We look for the strain along [1-100] under uniaxial stress that brings the density of states near the Fermi level of Fe2O3 (R-3c) to 0.76 states/eV per atom, with a tolerance of 0.01 states/eV per atom, using PBE calculations in the unnamed code. Calculations can only be run at the following settings: 0, +0.5, +1 and +1.5 %.

The first run, at 0 %, gives 0.78 states/eV per atom. At the extreme setting the value is too high. With no setting further out to try, the search has to continue on the opposite side, and +0.5 % is the next candidate. Its result is 0.76 states/eV per atom. This is within the tolerance, so the search stops here.